We look for a crystal among 13 films with (100) faces with an electron affinity of 4.2 eV, to within 0.1 eV. Each run covers one candidate, with PBE in GPAW. Structures come from an earlier relaxation with PBEsol. The table lists the band gap of each candidate as obtained in earlier calculations.

```
candidate,crystal structure,film,band gap (eV)
HgCdTe2(100),Pmn2_1,9.2 Å,1.3
LiZnPS4(100),I-4,5.7 Å,2.7
TiGeO4(100),Cmmm,9.6 Å,1.1
GaAlP2(100),Pmn2_1,7.7 Å,1.9
Te8Se(100),C2,7.4 Å,0.8
TeSe(100),C2,22.3 Å,0.3
BAsO4(100),I-4,4.5 Å,2.8
Al5As4P(100),I-4,17.8 Å,0.4
Mg2HgTe2Se(100),Imm2,4.5 Å,1.9
Al2GaAs2P(100),Imm2,9.9 Å,0.8
Ti4SeO7(100),–,"12 Å, Se at the surface",1.2
Ga3Sb2As(100),I-4m2,4.2 Å,0.8
Al3In2P5(100),Imm2,8.0 Å,1.4
```

Earlier results for films with (100) faces show that those with a larger band gap mostly have a smaller electron affinity. This guides the choice.

We start with GaAlP2(100). Its electron affinity comes out as 3.7 eV. Below target. The next candidate, Al3In2P5(100), has a smaller band gap of 1.4 eV and gives 4.2 eV. The target of 4.2 eV is met, and the search ends with this crystal.